**Matching the minimum direct gap of Ga3InTeSe3 (P3m1) to a target value through the biaxial strain in the (0001) plane**

The aim is a minimum direct gap of 0.70 eV for Ga3InTeSe3 (P3m1), within 0.02 eV. The biaxial strain in the (0001) plane required is searched for with PBE+D3(BJ) in GPAW. No settings other than -2.4, -1.6, -0.8 and 0 % were considered in the runs.

At −0.8 %, the first run yields 0.52 eV. Too low a value is obtained, so a second run is made at 0 % to establish the direction. The result is 0.37 eV. A straight line through the last two runs reaches the target at about −1.76 %. The nearest available setting, −1.6 %, gives 0.69 eV. With 0.69 eV at −1.6 %, the target is reached, and the search is completed after three runs.